# Density of Mn2CoNi (Pmmm) and the biaxial strain in the (010) plane required for a given value

The density of Mn2CoNi (Pmmm) is to be brought to 8.042 g/cm³, within 0.010 g/cm³, by adjusting the biaxial strain in the (010) plane. Each run is an MEAM calculation in LAMMPS 22 Jul 2025. Calculations are available at the following settings only: -1.2, 0, +1.2 and +2.4 %.

At 0 %, the starting point, the result is 8.180 g/cm³. The search has so far produced a value that is too high. Because stretching a crystal usually lowers its density, it proceeds to +1.2 %, where the result is 8.108 g/cm³. Drawing a straight line through the two latest results gives roughly +2.3 %. The run is made at +2.4 %, the nearest available, and returns 8.043 g/cm³. That result lies within the tolerance, and the search is complete.